This search targets a density of 3.125 g/cm³ (within 0.008 g/cm³) for Al2CdS4 (I-4), varying the biaxial strain in the (110) plane. All runs use PET-MAD-S 1.6+D3(BJ) in UPET 0.3.1. Runs can be performed at -1, 0, +1 and +2 %, but not at any intermediate setting.

At 0 %, the first result is 3.143 g/cm³.
The result so far is too high. Since stretching a crystal usually lowers its density, we move to +1 %, which gives 3.102 g/cm³.
Between the neighbouring settings 0 % and +1 % the result passes through 3.125 g/cm³, yet neither run falls within the tolerance. Of the two, 0 % is closer, giving 3.143 g/cm³. Interpolating linearly, we expect the target at roughly +0.4 %.